## Crystals that contain lead with a chosen band gap

The aim is to find, among 11 crystals that contain lead, a crystal whose band gap is 0.6 eV, to within 0.1 eV. Candidates are calculated one after the other using PBE in VASP 6.6.1.

For each candidate, the formation energy is known from earlier calculations:

| candidate | structure | formation energy (eV/atom) |
|---|---|---|
| Ge3Pb | P-4m2 | 0.176 |
| K2SnPbICl5 | Pmmm | -1.313 |
| ScTaPb2O6 | Pmm2 | -2.360 |
| SnPbAsP | R3m | 0.164 |
| ZnPb2Cl6 | I4/mmm | -1.015 |
| Pb3Te2S | P-3m1 | -0.436 |
| Ge2Sn3Pb | P3m1 | 0.156 |
| Pb6Te5Se | C2/m | -0.434 |
| SrHf2PbO6 | P4mm | -2.972 |
| SrZrTiPbO6 | F-43m | -2.802 |
| ZrPbH3 | Cmcm | -0.103 |

The choice here is guided by earlier results for crystals that contain lead, where a higher formation energy has mostly come with a smaller band gap.

Starting with ZnPb2Cl6, the calculation gives 2.1 eV. Too high. Moving to a higher formation energy, the next choice is Ge3Pb (0.176 eV/atom), which yields 0.0 eV. Drawing a straight line through the two latest results, the target should lie near a formation energy of -0.164 eV/atom. The closest remaining candidate is ZrPbH3 (-0.103 eV/atom), which yields 0.0 eV. Since the result is below the target, a crystal with a lower formation energy comes next. Pb3Te2S, at -0.436 eV/atom, gives 0.7 eV. That matches 0.6 eV within the tolerance, so this crystal is the one sought, found after four runs.